We searched for the share of Rb replaced by Na at which the density of states near the Fermi level of Rb (bcc) equals 0.600 states/eV per atom to within 0.020 states/eV per atom. All runs used PBEsol as implemented in GPAW. The accessible settings are restricted to 0, 33.3, 66.7, 83.3 and 100 %.

A first calculation at 83.3 % yielded 0.543 states/eV per atom. Since one run alone gives no direction and the value was too low, a second run followed at 100 %. It yielded 0.474 states/eV per atom.

The last two runs define a straight line that meets the target at roughly 70 %. The nearest setting we could use was 66.7 %, and it gave 0.603 states/eV per atom. This lies within the tolerance of the target value. No further runs are needed.

The following table summarizes every run in the sequence in which it was carried out.

| share replaced (%) | DOS within 0.4 eV of the Fermi level (states/eV per atom) |
|---|---|
| 83.3 | 0.543 |
| 100 | 0.474 |
| 66.7 | 0.603 |